I looked among 16 crystals of space group R-3m that contain nickel for a mean nearest-neighbour distance of 2.48 Å, within 0.01 Å. The mean nearest-neighbour distance was calculated for one candidate after another, with PBEsol in GPAW.

I already had the mean atomic mass for each candidate, as given below.

```
candidate   mean atomic mass (u)
TiNiSi4                    36.48
CoNiW2Si2                  90.25
Ni3Pb2O2                   88.93
NiCu                       61.12
InNi                       86.76
NiRu                       79.88
NiPd                       82.56
NiPt                      126.89
CoNiMo2Si2                 60.95
NiCuTe2                    94.36
FeNi                       57.27
MnNiTe2                    92.21
CoNiSi4                    38.33
Ni2SeS                     57.10
NiSn                       88.70
Al4CoNi3                   42.87
```

Among crystals of space group R-3m that contain nickel, earlier results show that those with a higher mean atomic mass mostly have a larger mean nearest-neighbour distance. I used this to guide the choice.

The first candidate is NiRu, and its mean nearest-neighbour distance comes out as 2.56 Å. Since the result is too high, the next candidate has a lower mean atomic mass. I chose NiCu (61.12 u), which gives 2.48 Å. I therefore take this crystal as the answer to the search, after two runs in total.